**Biaxial strain in the (110) plane needed for a given minimum direct gap of ZrO2 (P4_2/nmc)**

The question is at which biaxial strain in the (110) plane the minimum direct gap of ZrO2 (P4_2/nmc) reaches 4.087 eV, within 0.010 eV. Calculations with revPBE in FLEUR MaX-R8.1 answer it. The input structures had been relaxed with PBE. Runs are available only at -3.6, -2.4, -1.2 and 0 %.

At 0 %, the first run gives 4.142 eV.

The starting setting was the most extreme one available. Its value exceeded the target. Settings on the far side do not exist, so the search moved the other way. With -2.4 %, the value is 3.992 eV.

From a straight line through the last two runs, the target lies at about -0.9 %. At -1.2 %, the nearest setting, the result is 4.087 eV.

The target of 4.087 eV is reached within the tolerance. The search ends here after three runs.